Using VASP with r2SCAN, we search for the share of Ge replaced by Si giving AlMoGe (P3_212) a lattice parameter a of 4.821 Å, within 0.004 Å. Any run has to use one of 0, 33.3, 66.7 and 100 %.

At 100 %, the first result is 4.730 Å.

Since the opening run used a limiting setting and its value was too low, only one side is left to try. Running 33.3 % next gives 4.790 Å.

The direction was right, so we push on to 0 %, which gives 4.819 Å.

Since this falls within the tolerance, no further run is needed.